We seek, among 12 crystals of space group I4_1/a, a crystal whose band gap is 4.9 eV to within 0.2 eV. Each candidate is calculated in turn using r2SCAN in VASP.

From earlier calculations, the candidates have the following formation energy:

| candidate | formation energy (eV/atom) |
|---|---|
| KTcS4 | -0.59 |
| BaMoO4 | -2.80 |
| SrMoS4 | -1.13 |
| CaMoO4 | -2.79 |
| BaMoSe4 | -1.00 |
| BaMoS4 | -1.20 |
| ThGeO4 | -3.06 |
| ZnCu2O4 | -0.87 |
| MoPbO4 | -2.02 |
| KTcSe4 | -0.46 |
| SrMoSe4 | -0.93 |
| HfSnO4 | -2.82 |

The choice is guided by a trend seen in earlier results for crystals of space group I4_1/a: a higher formation energy mostly comes with a smaller band gap. For HfSnO4, the first candidate, the calculation gives 3.8 eV. The result is below target, so a lower formation energy is called for. ThGeO4 has -3.06 eV/atom and comes out at 4.8 eV. This is the required crystal. The search took two runs.